This section searches 10 crystals of space group Pm for one whose effective electron mass equals 0.58 mₑ, allowing a deviation of 0.03 mₑ. Each candidate is calculated separately in Quantum ESPRESSO with rev-vdW-DF2.

Values of the band gap, obtained in earlier calculations, are available for all candidates and are given below.

| candidate | band gap (eV) |
|---|---|
| CrMo3O12 | 1.09 |
| Ge2Sn2TeS3 | 0.39 |
| WMo3O12 | 1.35 |
| Ge2Bi3SbTe8 | 0.45 |
| Pb8Te3Se4S | 0.32 |
| In2Sb2SeS | 0.80 |
| Ge5Sn3Se5S3 | 0.66 |
| InSbSe | 0.72 |
| Ge4Sn4Te2Se5S | 0.56 |
| WMo3Se4S4 | 0.75 |

For crystals of space group Pm, previous results suggest that the band gap and the effective electron mass tend to rise together: those with a larger band gap mostly have a larger effective electron mass. This serves as a guide in the present search.

Starting with Ge5Sn3Se5S3, the calculated effective electron mass is 0.33 mₑ. Since the result falls short of the target, the next candidate is chosen with a larger band gap. This is In2Sb2SeS, with a band gap of 0.80 eV, and its calculation yields 0.84 mₑ. A linear estimate from the last two results puts the target near a band gap of 0.73 eV. The closest remaining candidate is InSbSe (0.72 eV), which yields 0.48 mₑ. A straight line through the last two results places the target at a band gap of about 0.74 eV. Of the remaining candidates, WMo3Se4S4 comes nearest, with 0.75 eV, and it gives 0.64 mₑ. None of the untried candidates has a band gap between 0.72 eV and 0.75 eV, which is the range that the results and the guiding rule indicate for the wanted crystal. The search is therefore closed without a result. The nearest value obtained was 0.64 mₑ, for WMo3Se4S4.